### C-axis Drude plasma energy among crystals that contain gold

Using PBEsol in the unnamed code, the c-axis Drude plasma energy of 9 crystals that contain gold is calculated one candidate at a time until one lies within 0.1 eV of 7.5 eV.

The Fermi velocity of each candidate, known from earlier calculations, is listed below.

| candidate | mean Fermi velocity (×10⁵ m/s) |
|---|---|
| ZrAu2 (I4/mmm) | 2.479 |
| InCuAuSn (P3m1) | 10.662 |
| CuAuSn2 (P-3m1) | 11.321 |
| InCu2Au (P-3m1) | 9.153 |
| ScAu2 (I4/mmm) | 5.745 |
| TaAu3 (P4/mmm) | 6.733 |
| NiAuSn2 (P-3m1) | 7.489 |
| Ag2AuSn (P3m1) | 10.997 |
| Ag2AuSn (P-3m1) | 11.222 |

Among crystals that contain gold, a higher Fermi velocity has mostly gone with a higher c-axis Drude plasma energy in earlier results, and the search uses this as a guide.

We start with InCuAuSn, which gives 6.3 eV.

This is too low, so a crystal with a higher Fermi velocity is next: Ag2AuSn (P-3m1), with a Fermi velocity of 11.222 ×10⁵ m/s. It gives 7.7 eV.

A linear estimate from the last two results places the target near a Fermi velocity of 11.142 ×10⁵ m/s. The closest remaining candidate is Ag2AuSn (P3m1), at 10.997 ×10⁵ m/s, with 7.5 eV.

The crystal matches the target value 7.5 eV within the tolerance, which ends the search.